Here is the question. Which of these 13 crystals that contain aluminium has a longitudinal speed of sound of 6.007 km/s, within 0.200 km/s? We calculate the longitudinal speed of sound one candidate at a time, with PET-OMat-S in UPET 0.3.1.

Before any run, we have the mean atomic mass of each candidate. It is listed below.

```
candidate,structure,mean atomic mass (u)
HfTi3AlN3,P-3m1,48.9
ScAl2GaN4,P4/mmm,28.1
ScAl2Ga3N6,P31m,32.7
BaSrAl2Pt2,Pmm2,111.5
Sc2AlN3,C2/c,26.5
VAl2Fe4W,P4/mmm,64.0
AlPd7,Fm-3m,96.5
YAl3N4,Cmmm,28.2
ZnAlAsS,R3m,49.8
Al4GaBN6,P3m1,22.7
Al2RhRu,P4/mmm,64.5
AlAg,NiAs type,67.4
Zn2AlCo3,I4/mmm,55.8
```

We can lean on earlier results for crystals that contain aluminium. In those, the longitudinal speed of sound is mostly lower where the mean atomic mass is higher. So we pick candidates with that in mind. Take YAl3N4 first. It gives 9.066 km/s. Above target. We go to AlAg, with its higher mean atomic mass of 67.4 u, and get 4.299 km/s. Fit a line through the two latest results. It suggests a mean atomic mass of roughly 53.4 u. Among the rest, Zn2AlCo3 is closest with 55.8 u. That gives 5.891 km/s. This meets 6.007 km/s within the tolerance. So the search has found its crystal.